Calculations with LDA in SIESTA, made one candidate at a time, are used to find which of 12 point defects in crystals that contain molybdenum reaches a defect formation energy of 5.11 eV, within 0.10 eV.

Earlier calculations already give the outward shift of the neighbours of each candidate, as the table below shows.

| candidate | crystal structure | defect | mean outward shift of neighbours (Å) |
|---|---|---|---|
| Mo2TeSeS2 | P3m1 | Se vacancy, cell of 23 atoms | -0.077 |
| Mo2SeS3 | Pmn2_1 | S vacancy (site 3 of 3), cell of 23 atoms | -0.026 |
| TiMoS4 | P-6m2 | Ti vacancy, cell of 23 atoms | -0.018 |
| MoSeS | P-6m2 | Se vacancy, cell of 23 atoms | -0.059 |
| WMoSe2S2 | P-6m2 | Mo vacancy, cell of 23 atoms | 0.018 |
| MoTe2 | P6_3/mmc | Mo vacancy, cell of 23 atoms | -0.079 |
| WMoSe4 | P-6m2 | Se-on-W antisite, cell of 24 atoms | 0.094 |
| WMoO4 | P-6m2 | O vacancy (next to 3 W), cell of 23 atoms | -0.012 |
| MoSe2 | P6_3/mmc | Mo vacancy, cell of 23 atoms | -0.066 |
| MoTeSe | P-6m2 | Te vacancy, cell of 23 atoms | -0.113 |
| Mo4TeSeS6 | Cm | Mo vacancy (site 4 of 4), cell of 23 atoms | -0.053 |
| VMoS4 | P-6m2 | V vacancy, cell of 23 atoms | 0.066 |

Earlier results for point defects in crystals that contain molybdenum show that those with a larger outward shift of the neighbours mostly have a higher defect formation energy as well, which helps to guide the choice.

1. For the Mo vacancy in WMoSe2S2, the first crystal calculated, the defect formation energy is 7.01 eV.
2. That is too high, so the next candidate should have a smaller outward shift of the neighbours: the Mo vacancy in MoSe2, with -0.066 Å. It gives 5.14 eV.

With that result, the search has found its crystal, after two runs.